**A target elastic constant C44 among crystals that contain antimony**

Which of 12 crystals that contain antimony has an elastic constant C44 of 5 GPa, within 1 GPa? To find out, we calculate the elastic constant C44 with PET-MAD-S 1.6 in UPET for one candidate after another.

Earlier calculations give the volume per atom for every candidate, as shown in the following table.

| candidate | structure | volume per atom (Å³) |
|---|---|---|
| NaSrSb | P-62m | 31.70 |
| AlIn2Sb2P | I-4m2 | 29.86 |
| Zr2AlSb3 | P-4m2 | 22.84 |
| Ga4Sb3P | P-43m | 26.53 |
| Al3Ga2Sb2As3 | R3m | 25.33 |
| Ga6Sb3AsP2 | P3m1 | 24.87 |
| Ca2AgSb | Heusler | 26.83 |
| ScGaSb2 | R-3m | 24.91 |
| Tl3SbTe3 | R3m | 37.24 |
| ZnSnSbAs | R3m | 28.25 |
| Ga3In2BSb6 | P3m1 | 29.01 |
| In5Sb2As2P | R3m | 30.34 |

Earlier results for crystals that contain antimony show that those with a larger volume per atom mostly have a lower elastic constant C44. This guides the choice of the next candidate. The search begins with AlIn2Sb2P, and the result is 33 GPa. The result lies above the target, so the search moves to a larger volume per atom. Tl3SbTe3, at 37.24 Å³, gives 6 GPa. This crystal is the one the search was for. It took two runs to find it.